Searching crystals that contain lanthanum for a crystal with a given bulk modulus

One candidate at a time, PET-MAD-S 1.6 calculations in UPET give the bulk modulus of 13 crystals that contain lanthanum, until one reaches 200 GPa within 4 GPa.

The table below collects the volume per atom of all candidates, as obtained in earlier calculations.

```
candidate	structure	volume per atom (Å³)
La3ScN	Pm-3m	27.12
LaYPt4Si4	P4mm	17.70
ThLaW2B8	Amm2	11.29
La3Pb7	Cmmm	30.95
La2Al3Ga3Pd3Pt	P3m1	18.41
CaLa3Sn2	P-3m1	31.49
LaSc3	Fm-3m	27.43
KLaCd4	F-43m	26.56
SrLaAuSi3	Amm2	22.98
CsLaCdN2	Cmc2_1	21.28
NaLaZn4P4	P2/m	19.64
LaSiGe	I-4m2	22.44
LaZr3Si4	Pm	19.50
```

In crystals that contain lanthanum, the bulk modulus is mostly lower when the volume per atom is larger, as earlier results show. The search uses this trend to pick candidates.

For NaLaZn4P4, the first candidate, the result is 66 GPa.

The result is too low, so the next candidate has a smaller volume per atom: ThLaW2B8, with 11.29 Å³. It gives 201 GPa.

The value meets the target 200 GPa within the tolerance, so this crystal is the result of the search.